# Finding the pressure that gives ZnSnO3 (R-3) the band gap we want

We want the pressure at which the band gap of ZnSnO3 (R-3) reaches 1.52 eV, within 0.01 eV, and we find it with PBEsol calculations in the unnamed code. We can only run calculations at -2, -1, 0, 0.3, 0.7, 1.5, 3, 5, 7.5 and 10 GPa, so those are the settings we have to work with.

We begin with 0 GPa, which gives 1.44 eV. That lands below the target. To see which way to go, we run a second time at 3 GPa and get 1.52 eV. We now hit 1.52 eV within the tolerance, which finishes the search after two runs.